Calculations with PBEsol in GPAW 26.7.0 with local orbitals are used to locate the strain along [001] under uniaxial stress at which the minimum direct gap of GaInTl2Se4 (I-42m) reaches 0.68 eV to within 0.01 eV. Relaxation of the crystal structures had been carried out earlier, with PBE. Runs are limited to 0, +1.5, +3 and +4.5 %, and no intermediate settings are available.

We begin at 0 %, which gives 0.57 eV. A value that is too low at the outermost setting leaves only one direction for the search. The next run therefore used +1.5 %, and the value obtained was 0.63 eV.

A linear estimate from the last two results places the target near +2.8 %. We therefore run at +3 %, the closest available setting, and obtain 0.68 eV. The target value is thus reached within the tolerance, and the search ends at this point.